We looked for the biaxial strain in the (001) plane at which the mean nearest-neighbour distance of ZnS (zinc blende) comes to 2.335 Å, allowing a tolerance of 0.002 Å. Each run used PBEsol in Quantum ESPRESSO. Calculations are available only at the following settings: -3, -1.5, 0, +1.5 and +3 %.

The search begins at 0 %, which gives 2.317 Å.

The value so far is too low. Since stretching a crystal usually moves its atoms apart, the next setting to try is +3 %, which gives 2.335 Å. That is close enough to the target of 2.335 Å, and the search ends.